## Which of the crystals that contain aluminium has the Young's modulus I want?

The aim is a crystal with a Young's modulus of 201.5 GPa, within 9.0 GPa, chosen from 10 crystals that contain aluminium. Candidates are calculated one by one with MACE-MPA-0+D3(BJ) in MACE. Here is the formation energy of each candidate, as found in earlier calculations.

```
candidate          structure  formation energy (eV/atom)
Al2TeSe                  R3m                     -0.4543
AlInCu2O4              P-3m1                     -1.6534
YAlO3       cubic perovskite                     -3.4593
ScAlInN3              P2_1/m                     -1.0519
ZnAl4As4Se               R3m                     -0.4715
ZnAlGaO4                Imma                     -2.4095
AlGaIn2O6              P-6m2                     -2.2283
AlGa2InS6                 Cm                     -0.8310
Al5As3P2                 R3m                     -0.4800
Al3InO6                   Pc                     -2.7977
```

For crystals that contain aluminium, I know from earlier results that the Young's modulus mostly falls as the formation energy rises. Where I need a lower Young's modulus, I pick a candidate whose formation energy is higher.

1. For AlGa2InS6, the first candidate, I find 82.5 GPa.
2. Since the value lies below the target, I choose a crystal with a lower formation energy. This is AlInCu2O4 (-1.6534 eV/atom), which gives 115.3 GPa.
3. The value falls short, so I look for a lower formation energy and pick ZnAlGaO4, at -2.4095 eV/atom. Its result is 221.9 GPa.
4. A linear estimate from the last two runs gives a formation energy of about -2.2648 eV/atom. The closest candidate still available is AlGaIn2O6, at -2.2283 eV/atom, and it comes out at 205.6 GPa.

That meets the target 201.5 GPa within the tolerance, so the search ends with this crystal.